Selecting among crystals that contain tin by band gap

Among 10 crystals that contain tin, one with a band gap of 3.6 eV, within 0.1 eV, is sought. Calculations use r2SCAN in GPAW, one candidate per run. Crystal structures were relaxed beforehand with PBE. The candidates, with their known mean atomic mass:

| candidate | structure | mean atomic mass (u) |
|---|---|---|
| ZrSnTe | P4/nmm | 112.5 |
| GeSnO3 | Amm2 | 47.9 |
| MnNi2Sn | Heusler | 72.8 |
| Si2Sn | I4/mmm | 58.3 |
| SnTeO4 | Cmmm | 51.7 |
| TiSnPb2O6 | Pmm2 | 67.7 |
| SiSn7 | P-43m | 107.4 |
| Sr2HfSnO6 | C2/m | 56.8 |
| AlSn | R-3m | 72.8 |
| Mg2GeSnO6 | R3 | 33.6 |

In earlier results for crystals that contain tin, the mean atomic mass and the band gap mostly move in opposite directions. A candidate with a higher mean atomic mass is therefore expected to have a smaller band gap.

ZrSnTe is calculated first and gives 0.0 eV. Si2Sn follows, chosen for its lower mean atomic mass of 58.3 u. Result: 0.0 eV. To raise the value, Mg2GeSnO6 (mean atomic mass 33.6 u, so lower) is tried: 3.6 eV. That meets the target within the tolerance. This crystal is the one sought, and the search ends here.